We searched 12 crystals that contain magnesium for a crystal whose volume per atom equals 21.95 Å³ to within 0.90 Å³, calculating one candidate at a time with PBE in VASP.

Known values of the mean atomic mass for all candidates were as follows.

```
candidate,mean atomic mass (u)
Mg3H (P6_3/mmc),18.48
MgGeSe3 (R-3c),66.77
Mg2Ti2O3 (C2),27.48
Sr2MgAl3 (P6_3/mmc),46.75
Mg3Te2 (P6/mmm),65.62
Mg8O7 (Fm-3m),20.43
Mg3Re (Cu3Au type),64.78
BaMg2Sb2 (P-3m1),85.89
MgZn2O3 (P6_3mc),33.84
MgCdSe2 (P-3m1),73.66
Mg3CdS2 (P6mm),41.57
MgC2 (fluorite),16.11
```

Among crystals that contain magnesium, earlier results showed that the volume per atom was mostly larger where the mean atomic mass was higher, and candidates were chosen accordingly. A first calculation for MgC2 yielded a volume per atom of 11.05 Å³. The value was below the target. A crystal with a higher mean atomic mass, Mg3CdS2 at 41.57 u, was calculated next and yielded 22.23 Å³. This value agreed with the target of 21.95 Å³ within the tolerance, and the crystal was taken as the one sought.